This page records a search among 12 crystals of space group C2 for a density of 2.664 g/cm³ (tolerance 0.090 g/cm³). Each candidate was calculated individually with PW91 as implemented in SIESTA 5.4.2.

The known mean atomic masses of the candidates are as follows.

```json
[
  {"candidate": "ZrSi2GeO8", "mean atomic mass (u)": 29},
  {"candidate": "MgZnO2", "mean atomic mass (u)": 30},
  {"candidate": "Si3SnO8", "mean atomic mass (u)": 28},
  {"candidate": "ScInSi2O7", "mean atomic mass (u)": 30},
  {"candidate": "Si2GeCO8", "mean atomic mass (u)": 22},
  {"candidate": "CO2", "mean atomic mass (u)": 15},
  {"candidate": "Si2GeO6", "mean atomic mass (u)": 25},
  {"candidate": "Ge3SnO8", "mean atomic mass (u)": 39},
  {"candidate": "Y2TaNbO8", "mean atomic mass (u)": 48},
  {"candidate": "ZnIn4CdSe8", "mean atomic mass (u)": 91},
  {"candidate": "Si2GeSnO8", "mean atomic mass (u)": 31},
  {"candidate": "ZnCu2SnSe2S2", "mean atomic mass (u)": 67}
]
```

Within crystals of space group C2, the mean atomic mass and the density have mostly risen together in earlier results, those with a higher mean atomic mass having a higher density. The next candidate is chosen accordingly.

The first candidate is Y2TaNbO8, whose density comes out as 6.398 g/cm³. As the result exceeds the target, the search moves to a lower mean atomic mass. The next candidate, CO2 (15 u), yields 2.605 g/cm³. This is the crystal that was looked for, and the search concludes after two runs.